# Target elastic constant C11 in crystals of space group Pm-3m: candidate search

12 crystals of space group Pm-3m are candidates. Goal: elastic constant C11 227.50 GPa within 20.00 GPa. The elastic constant C11 of each is computed in turn with LDA in VASP. Mean nearest-neighbour distance from earlier calculations, by candidate:

\begin{tabular}{lr}
\hline
candidate & mean nearest-neighbour distance (Å) \\
\hline
Al3RhN & 2.11 \\
RhRu3N & 2.13 \\
Ti3NiSi8 & 2.32 \\
NbO & 2.10 \\
LaSc3B & 2.57 \\
MgZn3Se4 & 2.64 \\
Fe4N & 1.97 \\
LaBi3Se4 & 3.03 \\
Sc3AuN & 2.33 \\
HfAg3C & 2.30 \\
Ba3SnO & 2.89 \\
YAl3N4 & 2.16 \\
\hline
\end{tabular}

The choice relies on earlier results for crystals of space group Pm-3m: where the mean nearest-neighbour distance is larger, the elastic constant C11 is mostly lower.

Starting with NbO, the calculation gives 623.08 GPa. Too high. Next is Ba3SnO, with the larger mean nearest-neighbour distance of 2.89 Å, giving 84.83 GPa. A straight line through the last two results puts the target at a mean nearest-neighbour distance of about 2.68 Å. Nearest among those left: MgZn3Se4 (2.64 Å), giving 143.67 GPa. By a linear estimate from the last two results, the target lies at about 2.28 Å in mean nearest-neighbour distance. Next is HfAg3C (2.30 Å): 191.71 GPa. From a straight line through the last two points, the target corresponds to a mean nearest-neighbour distance of about 2.05 Å. Al3RhN, at 2.11 Å, comes nearest among those left and yields 231.81 GPa. With a target of 227.50 GPa, this crystal meets the criterion, and no further crystals are needed.